At which pressure does Li4NbO4 (I4/m) reach a lattice parameter c of 3.12 Å, within 0.01 Å? PBEsol calculations in VASP answer this. The available settings are 0, 4, 8, 12 and 16 GPa, and no others.

A first run at 0 GPa yields 3.26 Å. Pressure usually shortens the lattice parameters. With the value too high, the search moves to 8 GPa, which gives 3.17 Å. The last two runs, joined by a straight line, point to about 12.4 GPa. At 12 GPa, the closest available, the result is 3.14 Å. A straight line through the last two runs reaches the target near 14.7 GPa. The nearest available setting, 16 GPa, gives 3.12 Å. This is within the tolerance of the target, so the search ends.

The table lists every run above in order of execution.

```
pressure (GPa)  c (Å)
0                3.26
8                3.17
12               3.14
16               3.12
```